Target volume per atom for Au3Pd (C2/m): search over biaxial strain in the (100) plane

The question for Au3Pd (C2/m) is which biaxial strain in the (100) plane gives a volume per atom of 17.74 Å³ within 0.02 Å³. Runs with SevenNet-l3i5 in SevenNet 0.13.0 settle it. Only the settings 0, +0.8, +1.6 and +2.4 % can be computed, and the search is restricted to them.

The first run, at 0 %, gives 17.40 Å³. So far the result is too low. It is known that stretching a crystal usually gives it more volume. This points to +0.8 % as the next setting, which yields 17.50 Å³. The straight line through the last two results meets the target at roughly +2.72 %. Running at the nearest setting, +2.4 %, gives 17.73 Å³. This is within the tolerance, so the search stops here.